Suppose we need a crystal with a maximum zone-centre phonon frequency without LO shift of 696.77 cm⁻¹, within 30.00 cm⁻¹, and we have 14 crystals that contain tin to choose from. The maximum zone-centre phonon frequency without LO shift is calculated with SevenNet-l3i5 in SevenNet, one candidate at a time. We can draw on earlier calculations here, since they give the volume per atom of every candidate. The table that follows summarizes them.

| candidate | structure | volume per atom (Å³) |
|---|---|---|
| Cu2AgSn2 | P3m1 | 19.1 |
| SnC2O6 | C2 | 10.4 |
| Ge3Sn3As8 | R3 | 26.6 |
| KSnF3 | cubic perovskite | 20.9 |
| Al2SnO5 | Pnma | 12.1 |
| Si5Ge6Sn | Cm | 23.0 |
| Sc2SnPbO6 | P4/mmm | 14.7 |
| Sn2SeO3 | R-3m | 17.5 |
| Ti3Sn2Sb2 | C2/m | 22.5 |
| In2AuSn | P3m1 | 26.0 |
| SnPbSeO2 | P4/mmm | 18.8 |
| Li2SnTeO6 | R3 | 10.8 |
| TiSi2SnO8 | I-4m2 | 10.5 |
| TaInSn2O6 | P4/mmm | 14.1 |

A helpful pattern comes from earlier results for crystals that contain tin: when the volume per atom is larger, the maximum zone-centre phonon frequency without LO shift is mostly lower. We use this to decide where to look.

The first candidate is KSnF3, and the calculation gives a maximum zone-centre phonon frequency without LO shift of 153.99 cm⁻¹. To bring the value up toward the target, we pick a crystal with a smaller volume per atom, namely Al2SnO5 with 12.1 Å³. It yields 951.02 cm⁻¹. A linear estimate from the last two results gives a volume per atom of about 14.9 Å³. The closest remaining candidate is Sc2SnPbO6, at 14.7 Å³. The result is 684.86 cm⁻¹. This crystal therefore meets the target of 696.77 cm⁻¹ within the tolerance, and the search stops after three runs.